For Si3Ge4Sn (P3m1), I searched for the biaxial strain in the (11-20) plane that brings the mean nearest-neighbour distance to 2.4711 Å ± 0.0010 Å. All runs used GFN1-xTB in tblite 0.8.0. My runs are restricted to a fixed set of settings, namely -1, -0.5, 0, +0.5 and +1 %.

I began with a run at +0.5 %, which gave 2.4751 Å. So far the result is too high. It is known that stretching a crystal usually moves its atoms apart. On that basis I continued with 0 %, which gave 2.4704 Å. The result lies within the tolerance of the target, so no further runs are needed. Interpolating between the runs, exactly 2.4711 Å would be reached at about +0.074 %.